# Searching crystals of space group Fd-3m that contain oxygen for a target minimum direct gap

We calculate the minimum direct gap of 10 crystals of space group Fd-3m that contain oxygen one after another, with PBEsol in Quantum ESPRESSO 7.5, until one lands within 0.10 eV of 2.56 eV. The table lists the volume per atom of every candidate, taken from earlier calculations.

| candidate | volume per atom (Å³) |
|---|---|
| Nb2Cd2O7 | 12.64 |
| La2Zr2O7 | 14.08 |
| RbGaO2 | 18.26 |
| Ta2Hg2O7 | 13.04 |
| Ca2Nb2O7 | 12.80 |
| CsAlO2 | 16.73 |
| Ca2Ta2O7 | 12.84 |
| GeO2 | 20.93 |
| Ta2Zn2O7 | 11.94 |
| Nb2Pb2O7 | 13.87 |

Earlier results for crystals of space group Fd-3m that contain oxygen show a trend: the volumes per atom and minimum direct gaps mostly rise together. This trend steers the choice of the next candidate. The first candidate is Nb2Pb2O7, with a minimum direct gap of 1.14 eV. The result falls short of the target. We move to a larger volume per atom and pick RbGaO2 (18.26 Å³), which gives 2.58 eV. That is within the tolerance, so this crystal is the one sought. The search stops here.